For InSe (P6_3/mmc), the strain along [1-100] under uniaxial stress is varied until the band gap is 0.945 eV within 0.010 eV. All runs use mBEEF in VASP 6.6.1. All calculations used structures relaxed earlier with HSE06+D3. Runs are possible only at the following settings: -1, 0, +1 and +2 %.

A first run at 0 % yields 1.015 eV.

This is too high, and one run does not show which way to go. A second run at +1 % gives 0.939 eV.

This is within the tolerance. The search is complete after two runs.